Matching a target volume per atom across crystals that contain iron

Among 9 crystals that contain iron, we look for a volume per atom of 13.235 Å³, within 0.200 Å³. One candidate at a time, CHGNet 0.3.0 calculations in the chgnet package give the volume per atom. The following table gives the mean atomic mass, known in advance, for each candidate.

```
candidate       structure  mean atomic mass (u)
Ba4Nb2AlFeO12        Amm2                  50.5
Ba4FeNiO8              Pc                  56.6
ZnFe4GeO8           F-43m                  35.0
Fe3Si          Cu3Au type                  48.9
NbFePb2O6          P4/mmm                  65.9
MnFePd6             Fm-3m                  93.7
FeRuBi2O6              R3                  67.1
Ta7Fe6               R-3m                 123.2
AlFe2O4            spinel                  29.0
```

The choice of candidates follows earlier results for crystals that contain iron, in which those with a higher mean atomic mass mostly show a larger volume per atom.

The first candidate is ZnFe4GeO8, and its volume per atom comes out as 11.114 Å³. We need a higher result, so we take NbFePb2O6, with a higher mean atomic mass of 65.9 u. The calculation gives 13.328 Å³. This is the crystal we look for, and no further candidates are needed.